Task: among 13 crystals of space group P3m1, find one whose effective hole mass is 1.8 mₑ, within 0.1 mₑ. The effective hole mass comes from PBE calculations in SIESTA 5.4.2, done one at a time. Relaxation of the structures was done earlier, using PBEsol. Earlier calculations give the minimum direct gap for each candidate, as listed below.

```
candidate      minimum direct gap (eV)
La2YAlO6                         2.871
Ga2InP3                          1.087
MgZn2CdO4                        0.637
GaIn2BN4                         0.521
ZnCdSeS                          0.765
Si7GeC8                          3.350
ZnBeCd4Te4Se2                    0.524
MgZnGe2O4                        1.187
LaScO3                           3.813
Sc2AlGaSb4                       0.682
MgZn5O6                          1.230
Al4GaBN6                         3.679
Zn5CdTe5S                        0.480
```

Previous results for crystals of space group P3m1 suggest a link: a larger minimum direct gap mostly comes with a larger effective hole mass. The choice of candidates follows this.

For a start, La2YAlO6 is taken. Its effective hole mass is 3.8 mₑ. The value lies above the target, so the next candidate needs a smaller minimum direct gap. GaIn2BN4, with 0.521 eV, gives 0.3 mₑ. The last two results, on a straight line, point to a minimum direct gap of about 1.528 eV. Among those left, MgZn5O6 is closest with 1.230 eV. Its result is 0.7 mₑ. Given the rule of the search and the results of three runs, the wanted minimum direct gap should be between 1.230 eV and 2.871 eV. No candidate that has not yet been tried has a value in that span, so the search ends without a match. The best result was 0.7 mₑ, for MgZn5O6.